For In2Cu3Bi (Amm2), the pressure is adjusted until the mean nearest-neighbour distance comes to 2.6112 Å, within 0.0020 Å. The mean nearest-neighbour distance is calculated with PET-MAD-S 1.6 in UPET. Runs are available only at 0, 2.5, 5 and 10 GPa.

The search starts at 0 GPa. The result is 2.6451 Å. So far the result is too high. Because pressure usually brings the atoms closer together, the search moved to 2.5 GPa. That run gave 2.6346 Å.

A straight line through the last two runs reaches the target at about 8.1 GPa. The nearest available setting is 10 GPa. It gives 2.6115 Å. The target of 2.6112 Å is reached within the tolerance. The search ends here after three runs.